Calculations with PBE+D3(BJ) in GPAW 26.7.0 are used to find the share of Te replaced by Se at which the lattice parameter a of NbTe2 (C2/m) equals 13.8893 Å to within 0.0400 Å. Runs can only be made at the following settings: 0, 16.7, 50, 83.3 and 100 %.

At 0 %, the first calculation yields 14.3150 Å. With 16.7 %, the next run gives 14.1452 Å. This follows from the first run, which used the outermost setting and returned a value that was too high, so only one side of the range was left to search. A straight line through the last two runs reaches the target at about 42 %. The nearest available setting, 50 %, gives 13.8930 Å. This is within tolerance of the target, and the search ends.

The following table records each of the runs above in the sequence in which they were made.

| share replaced (%) | a (Å) |
|---|---|
| 0 | 14.3150 |
| 16.7 | 14.1452 |
| 50 | 13.8930 |